Among 9 crystals of space group R-3, I look for a mean nearest-neighbour distance of 1.4672 Å within 0.0100 Å. Each candidate is calculated in turn with PBE in VASP 6.6.1.

The following table lists the mean atomic mass of all candidates, which is known beforehand.

| candidate | mean atomic mass (u) |
|---|---|
| ZnIn2SnO6 | 50.97 |
| BaTiO3 | 46.64 |
| TiZnO3 | 32.25 |
| Tl6WO6 | 115.85 |
| ZnIn2SiO6 | 41.91 |
| MnNiC2O6 | 23.36 |
| La2WS6 | 72.67 |
| ZnIn2GeO6 | 46.36 |
| AlGaF6 | 26.34 |

For crystals of space group R-3, earlier results indicate that the mean nearest-neighbour distance is mostly larger where the mean atomic mass is higher. This guides my choice.

I begin with ZnIn2SiO6 and find a mean nearest-neighbour distance of 1.9123 Å.

With the result above the target, I move to MnNiC2O6, whose mean atomic mass of 23.36 u is lower. The calculation gives 1.4690 Å.

This crystal matches the target of 1.4672 Å within the tolerance, so it is the one I was looking for. The search took two runs.